Which of 13 point defects in crystals that contain oxygen has a change in volume per atom of 3.78 %, within 0.20 %? We calculate the change in volume per atom one candidate at a time with PET-OMAD-S+D3(BJ) in UPET 0.3.1. The table below lists the distance to the site's neighbours of each candidate from earlier calculations.

| candidate | crystal structure | defect | mean distance to neighbours (Å) |
|---|---|---|---|
| SiGeO4 | P-42_1m | Ga-doped, cell of 24 atoms | 1.9268 |
| KBi2SbO6 | R3 | P-doped, cell of 40 atoms | 1.7494 |
| ZnGaNO | Pca2_1 | Ti-doped, cell of 32 atoms | 1.9003 |
| Ba2ZrTiO6 | Fm-3m | Ta-doped, cell of 40 atoms | 1.9779 |
| Ba2ScNbO6 | Fm-3m | 8.33% Cl | 2.3725 |
| ZrHfO4 | Cmmm | 12.5% Ga | 2.0166 |
| Mg2ZnCdO4 | Amm2 | Ga-doped, cell of 32 atoms | 1.8688 |
| SiO2 | rutile | B-doped, cell of 24 atoms | 1.9140 |
| Ca3SiO | Imma | 12.5% N | 2.2823 |
| TiO2 | P4_2/mnm | Al-doped, +1.2% biaxial strain in the (001) plane, cell of 24 atoms | 1.9327 |
| SiGe3O8 | Pmmm | Ga-doped, cell of 48 atoms | 1.9149 |
| Mg3Zn2O5 | I4/mmm | Bi-doped, cell of 50 atoms | 2.2933 |
| CaMg3O8 | R-3 | Sr-doped, cell of 48 atoms | 2.4175 |

Earlier results for point defects in crystals that contain oxygen suggest a rule of thumb. If the distance to the site's neighbours is larger, the change in volume per atom is mostly larger as well, and this steers the search.

1. The first candidate is Ga-doped Mg2ZnCdO4, and its change in volume per atom comes out as -1.85 %.
2. The value falls short, and Ba2ScNbO6 with 8.33% Cl (distance to the site's neighbours 2.3725 Å, which is larger) comes next, giving 5.61 %.
3. From the last two points, a straight line gave about 2.2489 Å for the distance to the site's neighbours at the target. Ca3SiO with 12.5% N, with 2.2823 Å, was nearest among those left and gave 0.60 %.
4. Fitting a straight line to the last two results gives about 2.3396 Å for the distance to the site's neighbours. The closest candidate left is Bi-doped Mg3Zn2O5 (2.2933 Å), which yields 3.88 %.

This is the crystal we look for, and no further candidates are needed.